The Young's modulus of TaB2 (P6/mmm) should come to 562.53 GPa, within 3.00 GPa. Runs with PBEsol in VASP 6.6.1 search for the pressure that gives it. Calculations can be done at 0, 3, 6 and 9 GPa and at no other settings.

At 0 GPa, the first run gives 528.20 GPa.

The opening run took the outermost setting and fell short of the target. This leaves a single direction open. Moving to 3 GPa gives 545.20 GPa.

From the last two runs, a straight line points to about 6.1 GPa. Running at the nearest setting, 6 GPa, gives 561.86 GPa.

This meets the target of 562.53 GPa within tolerance, and no further runs are needed.